Using r2SCAN in VASP, we calculate the band gap of 11 crystals of space group P-3m1 that contain tellurium in sequence until one reaches 2.12 eV within 0.08 eV. The candidates and their volume per atom, as obtained in earlier calculations, are:

| candidate | volume per atom (Å³) |
|---|---|
| Hf2TeN2 | 16.2 |
| CdPb2Te3 | 32.5 |
| GaAuTe2 | 24.9 |
| Ge3Te2Se | 25.0 |
| SrCa2Te3 | 34.3 |
| Sn3Te2Se | 30.4 |
| SrAg2Te2 | 29.5 |
| Mg2ZnTeSe2 | 21.7 |
| SbAs2Te2S | 25.0 |
| Ca2MgTe3 | 30.4 |
| Pb3Te2Se | 33.0 |

The choice of the next candidate follows a trend seen in earlier results for crystals of space group P-3m1 that contain tellurium: a larger volume per atom mostly accompanies a larger band gap.

First, Hf2TeN2 is calculated, yielding 0.00 eV.

To raise the result, the search moves to a larger volume per atom with Ca2MgTe3 (30.4 Å³), which gives 2.08 eV.

With the target of 2.12 eV met, this crystal is the one sought, found after two runs.